Goal: find, among 14 crystals that contain sulfur, one with a minimum direct gap of 0.244 eV (±0.060 eV). Each candidate is calculated in turn with PBEsol in GPAW. All structures had been relaxed with r2SCAN before these runs. For all candidates the mean atomic mass is known already:

```
candidate          mean atomic mass (u)
Pb3Se2S (Immm)                      135
ZrSnS4 (I-4)                         56
LiTa2AgS6 (R3)                       67
ScCuS2 (P3m1)                        43
Zn4Te2SeS (P3m1)                     78
PtS (P4_2/mmc)                      114
HfSnS3O (Cm)                         68
ZnS (NiAs type)                      49
TeSO6 (R-3)                          32
ZrSO (P4/nmm)                        46
TaAu3Te2S2 (Cmm2)                   136
CuBSeS (P-4)                         46
BeAg2SnS4 (I-4)                      59
Sr2SnS4 (Ama2)                       60
```

Going by past results for crystals that contain sulfur, those with a higher mean atomic mass mostly show a smaller minimum direct gap, and the candidate is chosen accordingly.

1. Starting with ZnS: 1.584 eV.
2. Too high. A higher mean atomic mass should help, so PtS (114 u) comes next and yields 0.227 eV.

So this one matches 0.244 eV, and the search ends here.